The minimum direct gap of 14 crystals that contain cadmium is calculated one candidate at a time, with PBEsol in VASP, until one reaches 1.753 eV within 0.100 eV. Earlier calculations give the formation energy for each candidate, as follows.

| candidate | formation energy (eV/atom) |
|---|---|
| CdPbS2 (R-3m) | -0.5359 |
| Be4CdS5 (R3m) | -0.9103 |
| MgCd7Se2S6 (P3m1) | -0.6967 |
| Hf2ZnCdO6 (R3) | -2.6423 |
| Mg2Zn2CdSe5 (I-4m2) | -0.8510 |
| ZnCd3HgSe5 (Cm) | -0.4990 |
| Li2CdGeO4 (C2/m) | -1.7335 |
| CdAgPO4 (Cmcm) | -1.5738 |
| Cd4TeSeS2 (Pm) | -0.5138 |
| Zn3CdTe4 (Amm2) | -0.3809 |
| ZnCdHgS3 (Imm2) | -0.5184 |
| Mg2Cd3SeS4 (Imm2) | -0.8685 |
| Mg6CdO7 (I4/mmm) | -2.5137 |
| Y2CdSe4 (spinel) | -1.5008 |

Earlier results for crystals that contain cadmium show that a higher formation energy mostly goes with a smaller minimum direct gap. This guides the choice of candidates.

The first candidate is Li2CdGeO4, with a minimum direct gap of 2.159 eV. This is too high, so the next candidate has a higher formation energy: CdAgPO4, with -1.5738 eV/atom. It gives 1.695 eV. This meets the target within the tolerance, so the search ends here with this crystal.